**Steering the minimum direct gap of Si4SnC5 (P3m1) with the strain along [1-100] under uniaxial stress**

At what strain along [1-100] under uniaxial stress does the minimum direct gap of Si4SnC5 (P3m1) reach 3.084 eV, within 0.009 eV? Calculations with HSE06 in VASP answer the question. The crystal structures were relaxed beforehand with PBE. Runs were possible at a fixed set of values, namely -3, -2, -1 and 0 %.

The search begins at 0 %, which gives 3.256 eV. The first run sat at one end of the range of settings, and its result came out too high. That leaves settings on one side only. The next run, at -2 %, gives 3.147 eV.

Following a straight line through the last two points leads to about -3.2 %. The nearest setting on offer is -3 %, and it yields 3.079 eV. That is within the tolerance, so the search ends here.